# Finding the pressure at which Si4GeSnO12 (C2) reaches a set mean nearest-neighbour distance

Calculations with PBE in CP2K 2026.2 determine at which pressure the mean nearest-neighbour distance of Si4GeSnO12 (C2) reaches 1.6577 Å, to within 0.0006 Å. Calculations are available only at 0, 2, 4 and 8 GPa.

The search starts at 0 GPa, which gives 1.6603 Å.

It is known that pressure usually brings the atoms closer together. The value so far is too high, so the search continues with 4 GPa, which yields 1.6543 Å.

A straight line through the two latest results meets the target near 1.7 GPa, so the next run uses 2 GPa and gives 1.6573 Å.

The value falls within the tolerance, and no further runs are needed.